Matching a wanted elastic constant C11 within a set of crystals of space group P4/mmm

Target: an elastic constant C11 of 329.82 GPa, with a tolerance of 10.00 GPa. Candidates: 14 crystals of space group P4/mmm. Each is calculated in turn with PET-OMAD-S in UPET.

The table below lists the mean nearest-neighbour distance for each candidate, taken from earlier calculations.

\begin{tabular}{lr}
\hline
candidate & mean nearest-neighbour distance (Å) \\
\hline
TiRu5W4 & 2.68 \\
NaScPd2 & 2.81 \\
TiAl & 2.80 \\
Cu2AgPt & 2.60 \\
CaTl2Sn & 3.33 \\
AlCu & 2.60 \\
Al2RhIr & 2.58 \\
YScIn2N4 & 2.28 \\
HfTaMo2 & 2.78 \\
MgZr2IN3 & 2.29 \\
Pb4Te2SeS & 3.12 \\
AlCuPt2 & 2.64 \\
NbAlRu2 & 2.64 \\
Hg2Pd & 2.77 \\
\hline
\end{tabular}

Among crystals of space group P4/mmm, a larger mean nearest-neighbour distance has mostly gone with a lower elastic constant C11 in earlier results, and this guides which candidate we try.

First up is TiAl, which gives 171.32 GPa.

That's too low, so next is a crystal with a smaller mean nearest-neighbour distance: Al2RhIr, at 2.58 Å. It gives 328.78 GPa.

This crystal meets the target, and the search ends after two runs.